The aim is to find the strain along [010] under uniaxial stress at which the density of MnP (Pnma) reaches 5.86 g/cm³, within 0.01 g/cm³. This is determined with PET-OMat-S calculations in UPET 0.3.1. Runs are available at -1.5, 0, +1.5 and +3 % and at no intermediate or further settings.

The first calculation is done at +3 % and gives 5.82 g/cm³. So far the result is too low. From physics, stretching a crystal usually lowers its density. Accordingly, 0 % was run next, and it gave 5.90 g/cm³. Drawing a straight line through the last two points puts the target near +1.5 %. The run at +1.5 %, the nearest available setting, gives 5.86 g/cm³. This is sufficiently close to the target of 5.86 g/cm³, so the search ends after three runs.